Reaching a chosen in-plane stress in ScFeBi2O6 (R3) by adjusting biaxial strain in the (0001) plane

We want to find the biaxial strain in the (0001) plane at which ScFeBi2O6 (R3) attains an in-plane stress of 1.216 GPa, to within 0.300 GPa. This is done with a series of calculations using PBEsol in VASP. In answering it, we can draw only on calculations at -1, -0.5, +0.5 and +1 %, the settings at which runs are possible.

Starting at −0.5 %, we obtain −1.492 GPa.

The result up to this point is too low. It is known that more stretching needs more tensile stress, so the setting has to be shifted accordingly, and with +0.5 % the calculation gives 1.423 GPa.

With this result inside the tolerance, the search stops, having taken two runs in total.